# A step-by-step screen of crystals that contain arsenic for a wanted maximum zone-centre phonon frequency without LO shift

The task is to pick out, from 11 crystals that contain arsenic, one that has a maximum zone-centre phonon frequency without LO shift of 199 cm⁻¹ within 20 cm⁻¹. We calculate the maximum zone-centre phonon frequency without LO shift for a single candidate at a time with PET-OMat-S, run in UPET. The volume per atom of each candidate is already known from earlier calculations, and the table below lists it.

```
candidate         volume per atom (Å³)
LiMnAsO4 (I-4)                  14.242
Cr3RuAs4 (P2/m)                 16.225
InTlAsBr (Fmmm)                 30.880
Ca3BiAs (Pm-3m)                 33.820
TaNb5As3P3 (Cm)                 16.968
B4AsP2N (Amm2)                  10.852
GaIn3As4 (R3m)                  28.223
AlGa4As5 (I-4)                  23.762
TaNbAsP (Imm2)                  16.861
TaAs2 (P6_222)                  17.029
Mn3Co3AsP2 (P-6)                11.844
```

For crystals that contain arsenic, earlier results suggest that a larger volume per atom usually goes together with a lower maximum zone-centre phonon frequency without LO shift. This gives us a useful hint about which candidate to try next.

Our first choice is AlGa4As5. Its maximum zone-centre phonon frequency without LO shift turns out to be 334 cm⁻¹.

This is too high, so we next try a crystal with a larger volume per atom: GaIn3As4, whose volume per atom is 28.223 Å³. It gives 234 cm⁻¹.

Estimate by straight line: volume per atom ≈ 29.784 Å³. Next InTlAsBr (30.880 Å³): 205 cm⁻¹.

This crystal therefore meets the target of 199 cm⁻¹ within the tolerance, and the search stops after three runs.